For Ni4Si3Ge (R3), we searched for the biaxial strain in the (0001) plane yielding a volume per atom of 11.87 Å³ within 0.01 Å³, with each run calculated at the PET-OMat-S level in UPET. Runs can be carried out only at -3, -2, -1 and 0 %, with no intermediate settings.

The search starts at -2 % with a result of 11.73 Å³.

With the current value too low, the choice of the next setting follows from the fact that stretching a crystal usually gives it more volume. Accordingly, 0 % is calculated next and yields 11.87 Å³.

The result lies close enough to 11.87 Å³ to fall within the tolerance, and no further runs are needed.